The aim is to identify, among 10 crystals that contain caesium, a crystal with a minimum direct gap within 0.1 eV of 4.6 eV. The minimum direct gap is obtained with r2SCAN in GPAW for a single candidate at a time. The table below gives, for each candidate, the formation energy obtained in earlier calculations.

```
candidate             formation energy (eV/atom)
Cs2GeSnCl6 (Pm)                          -1.5980
CsPbBr2Cl (P4/mmm)                       -1.6511
Cs3BrCl2 (P-3m1)                         -2.2039
Cs3RbLi2In2I12 (R3m)                     -1.4057
CsGeCl3 (R3m)                            -1.5389
Cs5Sr2Bi3 (I4/mmm)                       -0.7068
Cs2InAgF6 (Fm-3m)                        -2.6324
CsYBr2Cl2 (R3m)                          -2.3243
CsKF2 (P4/mmm)                           -2.8222
CsTlICl (P4mm)                           -1.5331
```

The choice follows a trend seen in earlier results for crystals that contain caesium, in which a higher formation energy mostly goes with a smaller minimum direct gap.

For CsGeCl3, the first candidate, the calculation yields 2.2 eV. As the result falls short of the target, the next candidate should have a lower formation energy. CsYBr2Cl2, with -2.3243 eV/atom, gives 4.6 eV. Since this result is within the tolerance, the crystal in question is the one looked for.